For BaTiO3 (Amm2), the strain along [010] under uniaxial stress is varied until the minimum direct gap is 5.386 eV within 0.030 eV. All runs use r2SCAN0 in VASP 6.6.1. All calculations used structures relaxed earlier with PBEsol. Calculations can be run at -1.5, 0, +1.5 and +3 % only.

The first run, at 0 %, gives 5.071 eV. This is too low, and one run does not show which way to go. A second run at -1.5 % gives 4.841 eV.

The last two runs, joined by a straight line, put the target at about +2.1 %. The run at +1.5 %, nearest available, gives 5.296 eV. The step moved toward the target but fell short. At +3 % the result is 5.442 eV. Between the neighbouring settings +1.5 % and +3 % the result passes 5.386 eV without either coming within the tolerance. The nearest result is 5.442 eV, for +3 %. A straight line between the two gives the target at about +2.4 %.